For GaN (R-3m), the goal is a surface energy of 1.403 J/m² within 0.002 J/m², and PET-OMat-S calculations in UPET 0.3.1 are used to find the thickness of a film with (11-20) faces that achieves it. Only the settings 4.7, 6.3, 7.9 and 9.4 Å were available for the calculations, and any answer must be drawn from them.

The search opens with a run at 6.3 Å, which gives 1.398 J/m².
The value is too low. Because one run cannot indicate the direction, a second one at 7.9 Å is needed, and it gives 1.403 J/m².
This lies within the tolerance, so the search ends here.